## Finding the share of Ag replaced by Pt that gives Ag2Au (C2/c) a chosen lattice parameter b

Our question: at what share of Ag replaced by Pt does the lattice parameter b of Ag2Au (C2/c) reach 8.5701 Å, within 0.0100 Å? We answer it with r2SCAN calculations in VASP. The available settings are 0, 25, 50, 75 and 100 %. No values in between can be computed here.

We begin with a run at 25 %. It returns 8.6517 Å.

The result lies above the target. One run gives no direction, so we test 75 %. That gives 8.5752 Å. This is within the tolerance, and the search ends. In total we made two runs.